Which of these 12 crystals that contain oxygen has a Young's modulus of 147.15 GPa, within 5.00 GPa? The Young's modulus is calculated with SevenNet-0 in SevenNet, one candidate at a time.

Here is the formation energy for each candidate, taken from earlier calculations.

```
candidate               formation energy (eV/atom)
Ti2IrRuO8 (Cmm2)                           -1.9371
Mg2Zn3Cd2O7 (R3m)                          -1.6437
BaCaSn2O6 (P4/mmm)                         -2.1685
Rb2Sn2O5 (P4/mmm)                          -1.4964
Mg4ZnO5 (R-3m)                             -2.4524
AlCuO2 (R3m)                               -1.6760
MgZn2CdO4 (I-42m)                          -1.6413
HfTiNb2O8 (Pm)                             -2.8602
Ba4SrO5 (I4/mmm)                           -2.5826
Sr4GeSnO8 (C2/m)                           -2.4345
Sr4TaNbAl2O12 (I4/mmm)                     -2.9969
Zn2AlIn3O8 (R-3m)                          -1.7750
```

Since earlier results for crystals that contain oxygen show a higher formation energy mostly going with a lower Young's modulus, the search follows that pattern when choosing candidates. We start with Ti2IrRuO8, which gives 177.62 GPa. Too high. We move to a higher formation energy and try MgZn2CdO4 (-1.6413 eV/atom), which gives 95.07 GPa. A straight line through the last two results puts the target at a formation energy of about -1.8279 eV/atom. Of the crystals left, Zn2AlIn3O8 comes nearest (-1.7750 eV/atom) and gives 147.83 GPa. That fits, so the search stops with this crystal.